From a pool of 8 crystals that contain rhodium, one candidate at a time is calculated with PBE in VASP, with the goal of finding a density of 9.634 g/cm³ to within 0.200 g/cm³. Known values of the mean atomic mass for all candidates are summarised as follows.

| candidate | mean atomic mass (u) |
|---|---|
| RhIr3 (Cu3Au type) | 169.89 |
| Al3Rh (P4/mmm) | 45.96 |
| PdRh (Pmmm) | 104.66 |
| FeRhBiAs (P3m1) | 110.66 |
| Fe2Rh2N (P4/mmm) | 66.30 |
| TiAl7Rh3W (P312) | 60.78 |
| PtRhO4 (Cmmm) | 60.33 |
| Al2NiRh (P3m1) | 53.89 |

Earlier results for crystals that contain rhodium indicate that those with a higher mean atomic mass mostly also have a higher density, and this trend guides the choice of candidates.

The search starts with Al2NiRh, yielding 6.420 g/cm³. With the value too low, a higher mean atomic mass is sought, and Fe2Rh2N (66.30 u) is selected. It returns 9.183 g/cm³. Since the result lies below the target, the next candidate should have a higher mean atomic mass. The choice is PdRh (104.66 u), giving 11.861 g/cm³. On the basis of the results obtained and the rule guiding the search, the sought crystal is expected to have a mean atomic mass between 66.30 u and 104.66 u. None of the remaining untested candidates falls within this interval, and the search therefore ends without a match after three runs. The closest result was obtained for Fe2Rh2N, at 9.183 g/cm³.